For ZrHfC2 (R-3m), we look for the biaxial strain in the (0001) plane at which the minimum optical phonon frequency equals 162.9 cm⁻¹ within a tolerance of 0.6 cm⁻¹. The answer is found by running PBEsol calculations in the unnamed code at several settings. The settings available for runs are -2, -1, 0, +1 and +2 %, and each run uses exactly one of them.

The initial run is made at 0 % and gives 165.4 cm⁻¹. The result is too high, but one run cannot show which way the setting should change, so the next calculation is done at -2 %. It gives 171.0 cm⁻¹. Drawing a straight line through the two most recent results puts the target at about +0.9 %. The closest setting that can be used is +1 %, which gives 162.6 cm⁻¹. That result lies close enough to the target of 162.9 cm⁻¹, and no further runs were needed.